At which strain along [110] under uniaxial stress does the maximum zone-centre phonon frequency without LO shift of GeO2 (rutile) reach 825 cm⁻¹, within 2 cm⁻¹? Calculations with LDA in the unnamed code are used to answer this question. Within this study, a crystal can be computed at -2, -1, 0, +1 and +2 % only.

Starting at 0 % gives a value of 842 cm⁻¹. The value exceeds the target. Since one point alone gives no direction, a further run follows at -1 %, yielding 854 cm⁻¹.

A straight line through the last two runs reaches the target at about +1.4 %. The nearest available setting is +1 %, which gives 832 cm⁻¹. A linear estimate from the two most recent results points to roughly +1.6 %. The closest setting that can be used is +2 %, and it yields 824 cm⁻¹. That is close enough to the target of 825 cm⁻¹, so the search stops after four runs.